Target: a volume per atom of 24.9 Å³, within 0.2 Å³, among 13 crystals of space group C2/m that contain oxygen. Candidates are calculated one at a time with r2SCAN in VASP 6.6.1.

Candidates, with mean atomic mass as already known:

```
candidate   mean atomic mass (u)
ZnSn2O3                    58.47
Sr2PtTeO6                  59.39
Na2LaYO4                   42.22
KHgO                       85.23
ScAlCu2O4                  32.88
NaTi2BiO6                  42.37
AlGa2Au3O6                 71.11
Ba4NbInO8                  63.22
NbNO                       40.97
ScTaO4                     48.32
GaSbO4                     42.58
LaScAu2O4                  80.23
V2Cd2O7                    39.88
```

For crystals of space group C2/m that contain oxygen, earlier results indicate that mean atomic masses and volumes per atom mostly rise together. Candidates are chosen accordingly.

The search begins with NbNO, which gives 13.5 Å³.

Below target. LaScAu2O4, whose mean atomic mass is higher at 80.23 u, gives 16.6 Å³.

That is too low. Next comes a crystal with a higher mean atomic mass: KHgO, at 85.23 u. It gives 25.0 Å³.

This is the crystal that was sought. The search ends.